**Finding the biaxial strain in the (001) plane that gives a target mean nearest-neighbour distance for HfTi3O8 (P2/m)**

For HfTi3O8 (P2/m), I searched for the biaxial strain in the (001) plane that gives a mean nearest-neighbour distance of 1.979 Å within 0.001 Å, using SevenNet-0 in SevenNet 0.13.0. Only -1.5, -1, -0.5 and 0 % can be run, and nothing in between.

At -1 % the result is 1.983 Å.

The last value is too high, and stretching a crystal usually moves its atoms apart. The next setting is therefore -1.5 %, with a result of 1.980 Å. That is close enough to 1.979 Å to be within the tolerance, so no further runs are needed.